Which of 11 crystals that contain scandium has a formation energy of -0.5938 eV/atom, within 0.1000 eV/atom? We calculate the formation energy one candidate at a time with PBEsol in GPAW 26.7.0.

Already known for all candidates is the mean atomic mass, shown below.

```
candidate	structure	mean atomic mass (u)
ScInN2	Pm	46.9
Sc2BiBrO4	P4/mmm	55.3
ScAl3Cd2O8	R-3m	34.2
Sc3TlB	Pm-3m	70.0
Li2ScAg2	C2/m	54.9
ScZn5	P6/mmm	62.0
KLaScHfO6	F-43m	49.7
Sc2AlCo	P4/mmm	44.0
ScAlCu2O4	P-3m1	32.9
ScAlGaN3	P3m1	30.6
ScPb2PTe6	Fm-3m	125.6
```

Earlier results show that crystals that contain scandium with a higher mean atomic mass mostly have a higher formation energy. The selection follows this trend.

The first candidate, ScAl3Cd2O8, gives -2.5757 eV/atom. To raise the result, the next candidate has a higher mean atomic mass: ScZn5 at 62.0 u, yielding -0.2287 eV/atom. Joining the last two results by a straight line gives a mean atomic mass of about 57.7 u for the target. Sc2BiBrO4, with 55.3 u, is nearest and gives -2.4657 eV/atom. The search ends without a match. The results so far and the guiding rule place the wanted mean atomic mass between 55.3 u and 62.0 u, but no untried candidate falls in this interval. The closest result is that of ScZn5, at -0.2287 eV/atom.